Which share of S replaced by Se gives Li2GeS3 (Cc) a mean nearest-neighbour distance of 2.3903 Å, to within 0.0050 Å? PBE runs in the unnamed code settle this. The accessible settings are limited to 0, 33.3, 66.7, 83.3 and 100 %.

A first run at 83.3 % yields 2.4063 Å. Too high. With one run the direction is unknown, so a second run is made at 66.7 %. It gives 2.3930 Å. That is within the tolerance. The search stops here, after two runs.